## Screening single layers for a given ionisation energy

We search 11 single layers for an ionisation energy of 6.93 eV, within 0.10 eV. Each candidate is calculated in turn with HSE06+D3(BJ) in VASP. The geometries come from an earlier relaxation with PBE. For each candidate, the band gap is known from earlier work. The table collects these results.

```
candidate  band gap (eV)
In2Te3               1.4
GaS                  3.3
CdSiCl6              5.2
AlI3                 3.3
GaI3                 2.3
CdSnCl6              4.3
GeSn2Se6             1.0
Sb2Te3               1.2
LiCuBr2              4.1
Al2NCl               3.4
GeSnS4               1.8
```

In earlier results for single layers, the band gap and the ionisation energy mostly rise together. A larger band gap thus points to a higher ionisation energy. This guides the choice.

The first candidate is Sb2Te3. Its ionisation energy comes out at 5.22 eV. This is too low. So a crystal with a larger band gap is next: AlI3, with a band gap of 3.3 eV. It gives 6.90 eV. This meets the target of 6.93 eV, so the search ends here.